Target volume per atom in crystals of space group R3c that contain oxygen: a candidate search

Among 14 crystals of space group R3c that contain oxygen, one with a volume per atom of 11.34 Å³ (within 0.20 Å³) is sought. Candidates are calculated one after the other with r2SCAN in VASP 6.6.1. Values of mean atomic mass are known in advance for all candidates and are shown below.

```
candidate  mean atomic mass (u)
TiGaO3                     33.1
ZrNiO3                     39.6
VFeO3                      31.0
Ag3PO4                     52.3
TiNiO3                     30.9
Ag3AsO4                    57.8
CrSbO3                     44.4
MnFeO3                     31.8
LuAlO3                     50.0
Ag3SbO4                    63.7
CdTiO3                     41.7
KSn4P3O12                  39.9
MnGeO3                     35.1
LiBiO3                     52.8
```

Since earlier results for crystals of space group R3c that contain oxygen show that a larger volume per atom is mostly found together with a higher mean atomic mass, the candidates were chosen accordingly.

Ag3PO4 was calculated first and gives 13.65 Å³.

To bring the result down, CdTiO3 was tried, having a lower mean atomic mass of 41.7 u. It gives 11.35 Å³.

The search therefore stops here, since this is the crystal that was sought.